Locating a crystal with a given formation energy among crystals that contain yttrium

Among 14 crystals that contain yttrium, which one has a formation energy of −0.742 eV/atom, to within 0.100 eV/atom? Each candidate is calculated in turn with PBE, using CP2K 2026.2.

Each candidate is listed below together with its mean atomic mass, which is known in advance.

<table>
<tr><th>candidate</th><th>mean atomic mass (u)</th></tr>
<tr><td>LaYBr3Cl3 (P-6)</td><td>71.73</td></tr>
<tr><td>NaYPd10 (P6/mmm)</td><td>98.01</td></tr>
<tr><td>YSc2TiO6 (R32)</td><td>32.27</td></tr>
<tr><td>YSc2In2N5 (Imm2)</td><td>47.85</td></tr>
<tr><td>YAl3N4 (Pm)</td><td>28.23</td></tr>
<tr><td>YPdBi (half-Heusler)</td><td>134.77</td></tr>
<tr><td>YInPd (half-Heusler)</td><td>103.38</td></tr>
<tr><td>Y3InN4 (P4/mmm)</td><td>54.70</td></tr>
<tr><td>YSc2N3 (I4/mmm)</td><td>36.81</td></tr>
<tr><td>Y2ScAlO6 (P4/mmm)</td><td>34.57</td></tr>
<tr><td>LuY3O6 (Cm)</td><td>53.77</td></tr>
<tr><td>Y2TiGe2 (P4/mbm)</td><td>74.19</td></tr>
<tr><td>YTaPb2O6 (Pmm2)</td><td>78.03</td></tr>
<tr><td>LaYRu4Sb4 (C2/m)</td><td>111.91</td></tr>
</table>

Among crystals that contain yttrium, a higher mean atomic mass has mostly gone with a higher formation energy in earlier results. This helps us decide which candidate to try.

1. Our first candidate, Y2ScAlO6, gives −3.094 eV/atom.
2. To bring the value up, we pick a crystal with a higher mean atomic mass: YInPd, at 103.38 u. This gives −0.650 eV/atom.

As this falls within the tolerance, the search ends with this crystal, after two runs in total.